Calculations with PBE+D3 (CP2K 2026.2) are used to find the strain along [110] under uniaxial stress that brings the density of InSb (zinc blende) to 5.512 g/cm³, within 0.005 g/cm³. Calculations are available only at the following settings: -2, -1, 0, +1 and +2 %.

An initial run at 0 % gives 5.462 g/cm³.

It is known that stretching a crystal usually lowers its density. As the value so far is too low, the search moves to −1 %, which gives 5.485 g/cm³.

A linear fit to the two most recent results places the target near −2.2 %. At −2 %, the nearest setting available, the result is 5.512 g/cm³.

This agrees with the target within the tolerance. The search ends after three runs.